The question here is at which pressure the mean nearest-neighbour distance of GaInSbAs (R3m) reaches 2.533 Å, within 0.004 Å. Calculations with PBE in VASP are used to answer it. Calculations can be run only at the following settings: 0, 2, 4 and 6 GPa.

At 0 GPa, the first calculation gives 2.590 Å.

The value so far is too high. Since pressure usually brings the atoms closer together, the next run moves to 4 GPa, which gives 2.531 Å.

That result is close enough to 2.533 Å, and the search stops.

By interpolation between the runs, the setting for exactly 2.533 Å is about 3.86 GPa.